This search addresses the share of Zn replaced by Mg at which Zn2HgSe3 (Imm2) attains a band gap of 0.608 eV (tolerance 0.050 eV), using GPAW at the PBEsol level. Runs could be performed at 0, 25, 50, 75 and 100 % only.

The search is started at 25 %, where 0.522 eV is obtained. Being too low, this value is followed by a second run at 0 %, which is needed to determine the direction of change and gives 0.330 eV. Since the previous step increased the deviation, a run on the opposite side, at 50 %, is performed and gives 0.751 eV. No setting meets the tolerance. The neighbouring settings 25 % and 50 % give results either side of the target of 0.608 eV, but neither lies close enough. The nearer is 25 %, with 0.522 eV, and a straight line between the two results reaches 0.608 eV at about 34 %.